The aim was to find the strain along [100] under uniaxial stress at which the volume per atom of HfTi3Si2Ge2 (Pm) came to 15.627 Å³, within 0.020 Å³. The runs used PBEsol in GPAW 26.7.0. Only a fixed set of settings was available for the simulations: -2, -1, 0, +1 and +2 %.

The first run, at 0 %, gave 15.704 Å³. The value so far was too high. Since stretching a crystal usually gives it more volume, the next run used −2 %, which gave 15.550 Å³.

Drawing a straight line through the two latest results suggested about −1.0 %. The nearest setting, −1 %, gave 15.626 Å³. The value was within the tolerance of the target, which ended the search after three runs.

The following table gathers the runs described so far, from first to last.

```
strain (%)  volume per atom (Å³)
0                         15.704
−2                        15.550
−1                        15.626
```